The target is a band gap of 2.16 eV, within 0.10 eV. There are 13 crystals that contain boron to choose from. Candidates are calculated one by one, using PBE in SIESTA. The structures came from an earlier relaxation. That relaxation used r2SCAN.

For each candidate, the mean atomic mass is known in advance. It is shown below.

```
candidate	mean atomic mass (u)
YAlBN3 (P3m1)	28.12
ScIn2BN4 (P3m1)	42.68
Mo2BC (R-3m)	53.68
AlGaBN3 (P3m1)	24.92
ScAl2BN4 (P3m1)	20.72
ScGa2BN4 (P3m1)	31.41
KSi2BO6 (P2_12_12_1)	20.21
Sc4InBN6 (P3m1)	32.46
YBO3 (cubic perovskite)	29.54
NaPt3B (P6/mmm)	123.81
AlBN2 (Cm)	16.45
Ga2InBN4 (P3m1)	40.14
YGa2BN4 (P3m1)	36.90
```

Earlier results for crystals that contain boron show a trend. Those with a higher mean atomic mass mostly have a smaller band gap. This guides the choice.

The search begins with ScIn2BN4. The band gap is 0.78 eV. The value falls short. So the search moves to a lower mean atomic mass. Next is AlBN2, with 16.45 u. It yields 2.21 eV. The search ends with AlBN2. Its value of 2.21 eV meets the target.